The task is to find the strain along [100] under uniaxial stress that brings the density of Ti2CN (P4/mmm) to 5.082 g/cm³, within 0.004 g/cm³, using PET-MAD-S 1.6 in UPET 0.3.1. Our options for the calculation are -1.6, -0.8, 0, +0.8 and +1.6 %. Any answer has to be one of these.

At −1.6 %, the first calculation comes out at 5.158 g/cm³.

Here is the reasoning. The value is too high, and stretching a crystal usually lowers its density. Following that, we pick 0 % and get 5.115 g/cm³.

Drawing a straight line through these two points, the target falls at roughly +1.23 %. We go to +1.6 %, the closest setting we can use, and get 5.073 g/cm³.

Somewhere between 0 % and +1.6 % the target must be crossed, so we take +0.8 % and get 5.094 g/cm³.

So the search ends without a hit. +0.8 % and +1.6 % are neighbours, and 5.082 g/cm³ falls between their results, but neither is within the tolerance. The closer one is +1.6 %, at 5.073 g/cm³. A straight line between the two reaches 5.082 g/cm³ at about +1.26 %.